We look for the strain along [100] under uniaxial stress at which the uniaxial stress of Ag2SnPbS4 (C2/m) reaches 0.794 GPa within 0.080 GPa, and answer this with PET-MAD-S 1.6 calculations in UPET 0.3.1. Only the settings -1.6, -0.8, +0.8 and +1.6 % are open to calculation.

A first calculation at +0.8 % gives 0.378 GPa. The current result is too low. It is known that more stretching needs more tensile stress. The search accordingly steps to +1.6 %, where the value becomes 0.748 GPa. With this value inside the tolerance, no further run is needed.